# Finding the pressure that gives Zr3TiO8 (P-4m2) a target lattice parameter c

The aim of this search is to find the pressure at which the lattice parameter c of Zr3TiO8 (P-4m2) reaches 10.310 Å, within 0.010 Å. Each run is a PBEsol calculation in Quantum ESPRESSO 7.5. The set of settings for which runs can be carried out is fixed to 0, 2.5, 5, 7.5 and 10 GPa.

The search starts at 10 GPa, where the result is 10.077 Å. The next setting follows from the fact that pressure usually shortens the lattice parameters. Since the value so far is too low, the run is made at 7.5 GPa, and the result is 10.128 Å. A straight line through the last two runs reaches the target at about -1.4 GPa. The nearest available setting is 0 GPa, which gives 10.313 Å. This value matches 10.310 Å within the tolerance, which ends the search.